Target: a formation energy of -2.754 eV/atom, within 0.100 eV/atom. Candidates: 12 crystals that contain lanthanum. Method: PBEsol in the unnamed code, one calculation at a time. Each candidate has a known volume per atom from earlier work. The values are these:

```
candidate     structure  volume per atom (Å³)
NaLaSn2O6        P4/mmm                13.185
LaYPt4Sn4          P4mm                21.856
LaTiPt2         Heusler                19.633
LaIrP            I4_1md                20.067
LaTaPb2O6          Pmm2                17.150
LaGdCuO4           Cmcm                13.296
Na2La2Si3O10     I4/mmm                10.686
Sr2LaNbO6         Fm-3m                15.699
LaYCo4Cu4As4         Pm                14.434
LaAg2              Imma                23.260
KLaTi2O6           Amm2                11.771
LaPt5            P6/mmm                18.280
```

Earlier results for crystals that contain lanthanum show a trend. Those with a larger volume per atom mostly have a higher formation energy. This guides the choice.

For LaIrP, the first candidate, the calculation gives -1.194 eV/atom. Since the result is too high, the next candidate has a smaller volume per atom. This is LaGdCuO4, with 13.296 Å³. Its result: -2.690 eV/atom. LaGdCuO4 gives -2.690 eV/atom. This meets the target of -2.754 eV/atom. The search took two runs.